Suppose we need ScB2 (P6/mmm) with a mean nearest-neighbour distance of 1.9754 Å, within 0.0020 Å. Which thickness of a film with (11-20) faces achieves this? Calculations with PET-OMat-S in UPET will tell. Calculations are available only at the following settings: 6.3, 7.8, 9.4 and 10.9 Å.

A first calculation at 6.3 Å returns 1.9364 Å.

Here the first result is too low, and it came from an extreme setting. That leaves settings on one side only. Taking 9.4 Å next, we obtain 1.9743 Å.

With this result inside the tolerance, the search ends after two runs.